We want to find the strain along a shortest lattice vector under uniaxial stress at which the ionisation energy of ZrHfSe4 (single layer) reaches 5.504 eV, within 0.004 eV. We answer this with calculations using PBEsol in GPAW. Only the following settings are possible for the runs: -3, -1.5, 0, +1.5 and +3 %.

The first run is at 0 %. It gives 5.487 eV. The value is too low. With only one run, we do not know which direction helps. We try -1.5 % next and get 5.389 eV. The last step went the wrong way. So the next run is at +1.5 %, on the other side. It gives 5.496 eV. The direction was right, but the step was too small. A run at +3 %, further along, gives 5.505 eV. So the target of 5.504 eV is met within the tolerance. It took four runs. Between the runs, interpolation gives about +2.83 % for exactly 5.504 eV.

Table of all runs, in the order they were carried out:

\begin{tabular}{lr}
\hline
strain (\%) & ionisation energy (eV) \\
\hline
0 & 5.487 \\
-1.5 & 5.389 \\
1.5 & 5.496 \\
3 & 5.505 \\
\hline
\end{tabular}